Selecting among crystals that contain niobium a crystal with a chosen formation energy

Here we search 8 crystals that contain niobium for one with a formation energy of -1.183 eV/atom, accepting a deviation of 0.050 eV/atom. The calculations, made one candidate at a time, use SevenNet-l3i5 in SevenNet 0.13.0. For each candidate, the mean nearest-neighbour distance is known from earlier calculations and is shown below.

| candidate | structure | mean nearest-neighbour distance (Å) |
|---|---|---|
| TiNbVN3 | Imm2 | 2.0789 |
| Nb3Co3SiGe2 | P-62m | 2.4562 |
| Ba2SrNb3O9 | P4/mmm | 2.2291 |
| NbZn3 | Cu3Au type | 2.7920 |
| Hf2NbN3 | P-3m1 | 2.2340 |
| RbNbSe3 | Amm2 | 2.6958 |
| Ta3NbC4 | Cmmm | 2.2369 |
| NbAgRu2 | Heusler | 2.7512 |

Among crystals that contain niobium, a larger mean nearest-neighbour distance has mostly gone together with a higher formation energy in earlier results. This helps us decide which candidate to try next.

1. To begin with, we calculate NbZn3 and find a formation energy of -0.174 eV/atom.
2. This is too high, so we next choose a crystal with a smaller mean nearest-neighbour distance: Nb3Co3SiGe2, whose mean nearest-neighbour distance is 2.4562 Å. It gives -0.519 eV/atom.
3. Because this is too high, the next run is for Hf2NbN3, a crystal with a smaller mean nearest-neighbour distance (2.2340 Å). It yields -1.509 eV/atom.
4. The last two results define a straight line, which reaches the target at a mean nearest-neighbour distance of approximately 2.3072 Å. The remaining candidate nearest to this is Ta3NbC4, with 2.2369 Å, and it gives -0.605 eV/atom.

At this point the search has no crystal to propose. With -1.183 eV/atom as the goal, the results so far and the rule we followed indicate a mean nearest-neighbour distance between 2.2340 Å and 2.2369 Å for the wanted crystal. None of the remaining candidates has a value in that range. For reference, the closest result was that of Hf2NbN3, at -1.509 eV/atom.